At what thickness of a film with (11-20) faces does the band gap of CdTe (wurtzite) reach 1.73 eV, to within 0.02 eV? This is answered with a series of SCAN calculations in VASP. All structures were first relaxed with r2SCAN and then used unchanged in the calculations. Only the settings 6.9, 9.2, 11.5 and 13.8 Å are available for runs in this workflow.

The search begins with a run at 9.2 Å. The result is 1.90 eV. The value is above the target. With only one point, the direction is not yet known, so the next run is at 6.9 Å, giving 2.08 eV. Since the result moved away from the target, 11.5 Å, on the opposite side, is tried next and gives 1.74 eV. This meets the target of 1.73 eV within the tolerance, which concludes the search.

For reference, the runs are tabulated below in the sequence in which they were made.

```
thickness (Å)  band gap (eV)
9.2                     1.90
6.9                     2.08
11.5                    1.74
```